## Finding the thickness of a film with (110) faces that gives HgSe (zinc blende) its target minimum direct gap

This memo tracks a search: for HgSe (zinc blende), what thickness of a film with (110) faces brings the minimum direct gap to 0.635 eV within 0.030 eV? Each run uses PBE in Quantum ESPRESSO 7.5. We can run the calculations at 4.4, 6.6, 8.9 and 11.1 Å and at no other settings.

We start at 8.9 Å and get 0.561 eV. This falls short of the target, but from one run the direction is unclear. A run at 6.6 Å gives 0.639 eV. Close enough to the target of 0.635 eV, so we are done after two runs.